# The mean nearest-neighbour distance of crystals that contain strontium: a search for a given value

To find a crystal among 11 crystals that contain strontium with a mean nearest-neighbour distance of 3.223 Å, within 0.040 Å, the candidates were calculated one by one with PET-OMat-S, using UPET.

For all candidates, the mean atomic mass had already been established. It is listed below.

| candidate | mean atomic mass (u) |
|---|---|
| Sr2CaMoO6 (Fm-3m) | 40.73 |
| Sr2Au3PdGe4 (I2_12_12_1) | 116.31 |
| Ba3SrBi2 (Immm) | 152.93 |
| Sr2NbGaN4 (P4mm) | 49.24 |
| SrAl2Ga2 (I4/mmm) | 56.21 |
| Sr4Ca4GeSn3 (Pm) | 78.30 |
| SrPbP (P-6m2) | 108.60 |
| SrScSi4 (I-4m2) | 40.82 |
| SrSi (Cmcm) | 57.85 |
| K4SrSe2I2 (P4/mmm) | 72.86 |
| KSrH3 (cubic perovskite) | 25.95 |

Among crystals that contain strontium, earlier results had shown that a higher mean atomic mass was mostly accompanied by a larger mean nearest-neighbour distance. I used this to choose the next candidate.

Starting with KSrH3, the mean nearest-neighbour distance was found to be 2.502 Å. To bring the value up, the search moved to a higher mean atomic mass: Sr4Ca4GeSn3, with 78.30 u, gave 3.246 Å. It was thus the crystal the search had aimed at, and no further candidates were examined.